**Zr2HfNb2N5 (R3m): adjusting the biaxial strain in the (0001) plane to set the in-plane stress**

The question is at which biaxial strain in the (0001) plane the in-plane stress of Zr2HfNb2N5 (R3m) reaches -3.1 GPa, within 0.6 GPa. I answered it with MACE-MPA-0 calculations in MACE 0.3.16. Runs are restricted to the following settings: -1.6, -0.8, +0.8 and +1.6 %.

At -1.6 %, the first calculation gives -5.8 GPa. So far the value is too low. The next setting follows from the fact that more stretching needs more tensile stress, which points to -0.8 %. Its result is -2.8 GPa. That is within the tolerance, so the search stops here.